The target here is a band gap of 0.82 eV for SiGe3 (P6_3mc), accepted within 0.05 eV. Runs at different values of the thickness of a hydrogen-capped film with (10-10) faces are calculated with r2SCAN+rVV10 in VASP until one meets it. The crystal structures used here were relaxed beforehand with PBE. Only the settings 3.5, 7, 10.4 and 13.9 Å can be computed.

The starting point is 10.4 Å, and the result there is 0.99 eV. That is higher than needed. To find out which way to go, a second run is made at 7 Å, with the result 1.24 eV.

That step was in the wrong direction, so the next run is placed on the opposite side, at 13.9 Å. It gives 0.83 eV. With this result inside the tolerance, the workflow stops, having used three runs in total.